We seek the thickness of a film with (10-11) faces that brings the density of states near the Fermi level of HfB2 (P6/mmm) to 0.16 states/eV per atom, within 0.01 states/eV per atom, using PBEsol calculations in FLEUR. The crystal structures were relaxed beforehand with r2SCAN. Given: calculations can be carried out at 6.4, 10.6, 14.9 and 19.2 Å and at no intermediate or further setting.

The first run is at 6.4 Å and gives 0.28 states/eV per atom. Since the first run already sat at an end of the range and came out too high, every remaining candidate lies on one side of it. Next: 10.6 Å. Result: 0.26 states/eV per atom. Continuing in the same direction, to 14.9 Å: 0.19 states/eV per atom. The last step went the right way but not far enough, so 19.2 Å, further on, is next. It gives 0.16 states/eV per atom. That meets the target of 0.16 states/eV per atom within the tolerance, so no further run is needed.